# Screening of crystals that contain chlorine for a specified density of states near the Fermi level

Which of 11 crystals that contain chlorine has a density of states near the Fermi level of 0.20 states/eV per atom, within 0.02 states/eV per atom? Candidates are calculated one by one, using r2SCAN in GPAW. Before these calculations, all structures had been relaxed using PBEsol. The candidates and their known mean atomic masses are listed below.

| candidate | structure | mean atomic mass (u) |
|---|---|---|
| In2PCl | R-3m | 74 |
| Ni2NCl | P-4m2 | 42 |
| Ga2PCl | R-3m | 51 |
| Ga2SbCl | R-3m | 74 |
| Cs2HgBiCl6 | P4/mmm | 89 |
| Cd2BiCl | R3m | 117 |
| Ba2Hf2SiCl5 | Immm | 84 |
| Co2NCl | P3m1 | 42 |
| Cd2SbCl | R3m | 96 |
| Cu2NCl | C2 | 44 |
| K2TaCl6 | Fm-3m | 52 |

For crystals that contain chlorine, previous results indicate that the density of states near the Fermi level is mostly lower where the mean atomic mass is higher. The choice of the next candidate follows this trend.

We began with Ba2Hf2SiCl5, which gives 0.26 states/eV per atom.

Since the value is too high, the search moves to a higher mean atomic mass and takes Cs2HgBiCl6 (89 u), which yields 0.20 states/eV per atom.

This crystal meets the requirement, and no further candidates need checking.